# Matching a wanted volume per atom in Mg4TeSe3 (P3m1) by changing the strain along [1-100] under uniaxial stress

At what strain along [1-100] under uniaxial stress does Mg4TeSe3 (P3m1) reach a volume per atom of 27.822 Å³, to within 0.009 Å³? I run PBEsol calculations in VASP to answer that. The available runs cover -0.8, 0, +0.8 and +1.6 %, with nothing in between.

My first run is at −0.8 %. It gives 27.755 Å³. At this point the result is too low, and stretching a crystal usually gives it more volume. That points to +0.8 %, and the run there gives 27.876 Å³. From the last two runs, a linear estimate gives about +0.09 %. The nearest available setting is 0 %, and there I get 27.817 Å³. This lies within the tolerance, so I stop the search.